Adjustment of share of Se replaced by S to obtain a prescribed lattice parameter a for ZrSn3Se8 (P-3m1)

This section describes a search for the share of Se replaced by S that brings the lattice parameter a of ZrSn3Se8 (P-3m1) to 7.62 Å, with a tolerance of 0.01 Å. All runs use PBE+D3(BJ) in GPAW. Calculations can be performed only at 0, 12.5, 62.5, 75 and 100 %.

The first run is made at 62.5 % and gives 7.45 Å.

With the value too low and the direction unknown, the next run is placed at 12.5 %, where 7.61 Å is found. The search therefore ends, the target of 7.62 Å having been reached within the tolerance after two runs.